## Searching crystals that contain aluminium for a given formation energy

The question is which of 10 crystals that contain aluminium reaches a formation energy of -0.9618 eV/atom, give or take 0.0400 eV/atom. Each candidate gets its own PBE calculation in VASP. Here is the mean nearest-neighbour distance of each candidate, from earlier calculations:

| candidate | structure | mean nearest-neighbour distance (Å) |
|---|---|---|
| Al2Ga2AsPN2 | P2 | 2.101 |
| Na2Al3AgO6 | C2/m | 2.074 |
| Nb2AlCoS2 | Pm | 2.346 |
| Al4GaInB2P8 | Pm | 2.214 |
| Al4GaInN6 | Cm | 1.923 |
| La2Al4Ag3Au3 | Amm2 | 2.794 |
| Hf8Al2C3N3 | P-3m1 | 2.355 |
| Al3BN4 | Cmc2_1 | 1.739 |
| AlGaIn4Sb6 | P3m1 | 2.782 |
| MnAl4Ag | I4/mmm | 2.584 |

For crystals that contain aluminium, a larger mean nearest-neighbour distance has mostly gone with a higher formation energy in earlier results, so that's a useful guide here. We begin with MnAl4Ag and get a formation energy of -0.0196 eV/atom. The value being too high, the search turns to Al2Ga2AsPN2, which has a smaller mean nearest-neighbour distance (2.101 Å). Its calculated value is -0.3987 eV/atom. Too high. Next is Al3BN4, whose mean nearest-neighbour distance is smaller at 1.739 Å, and it gives -1.1686 eV/atom. A straight line through the last two results puts the target at a mean nearest-neighbour distance of about 1.836 Å. The closest remaining candidate is Al4GaInN6, at 1.923 Å, and it gives -0.9576 eV/atom. That's within the tolerance of the target, so we have found our crystal.